# Finding a given ionisation energy within films with (10-10) faces that contain sulfur

Which of 11 films with (10-10) faces that contain sulfur has an ionisation energy of 6.18 eV, within 0.06 eV? The ionisation energy is calculated with r2SCAN in the unnamed plane-wave code, one candidate at a time. The band gap of every candidate is known from earlier calculations:

| candidate | crystal structure | film | band gap (eV) |
|---|---|---|---|
| Mg2TeS(10-10) | – | 7 Å, S at the surface | 2.042 |
| ZnS(10-10) | P6_3mc | 4.4 Å | 1.133 |
| Zn2CdHg3Se3S3(10-10) | P31m | 6.2 Å | 2.065 |
| Zn3Cd3TeSe3S2(10-10) | P31m | 18.9 Å | 1.830 |
| MgCd5SeS5(10-10) | P31m | 6.2 Å | 2.586 |
| KBiS2(10-10) | R-3m | 7.2 Å | 0.322 |
| Mg2SnS3(10-10) | P-3m1 | 6.6 Å | 2.621 |
| CdS(10-10) | wurtzite | 10.7 Å | 1.872 |
| In2S3(10-10) | R-3c | 3.8 Å | 2.273 |
| Al2S3(10-10) | R-3c | 3.5 Å | 3.486 |
| ZnHgS2(10-10) | P6_3mc | 10.2 Å | 1.039 |

In earlier results for films with (10-10) faces that contain sulfur, those with a larger band gap mostly have a higher ionisation energy. The choice of candidate follows this trend. Candidate one is MgCd5SeS5(10-10), at 6.31 eV. The value exceeds the target, which points to a smaller band gap. In2S3(10-10), with 2.273 eV, gives 6.61 eV. The value of In2S3(10-10) went the wrong way, so the band gap does not settle the result on its own. The search continues. A smaller band gap should lower the result, so CdS(10-10) (1.872 eV) follows and gives 6.19 eV. The search ends here. This crystal meets the target of 6.18 eV.